### How to pick, from crystals that contain hafnium, a crystal with a chosen volume per atom

Here we search 12 crystals that contain hafnium for one with a volume per atom of 9.6 Å³, with a tolerance of 0.3 Å³. Each step is a PET-OMat-S calculation in UPET for a single candidate.

Here is the mean atomic mass of each candidate, known before the search begins.

```
candidate           mean atomic mass (u)
HfTa2Mo3C6 (Pm)                       75
HfCr2AlN4 (P2/m)                      46
ZrHf3Si4Ge4 (C222)                    86
HfCoNiSi2 (Cmme)                      70
HfGeSn2N4 (Cm)                        68
Zr3HfO8 (R-3m)                        48
HfTiPb2O6 (P4mm)                      74
Hf2Ti2NbN5 (I4mm)                     62
HfNb2Mo3N6 (P-62m)                    61
Zr2Hf4C5N (Cm)                        81
HfV2IrO8 (C2/m)                       50
HfSi3O8 (P2)                          33
```

Earlier results tell us something helpful about crystals that contain hafnium: those with a higher mean atomic mass mostly have a larger volume per atom. We let this guide the search.

1. We start with HfTa2Mo3C6. The calculation gives 11.0 Å³.
2. Too high. The next candidate should have a lower mean atomic mass, so we take HfCoNiSi2, at 70 u, and get 13.4 Å³.
3. The rule of thumb did not hold for HfCoNiSi2, whose result moved away from the target. Other things besides the mean atomic mass play a role, so the search goes on. We are above the target, so we go to HfCr2AlN4, whose mean atomic mass of 46 u is lower. This gives 9.5 Å³.

We are now close enough to the target of 9.6 Å³, and this crystal is the one we wanted.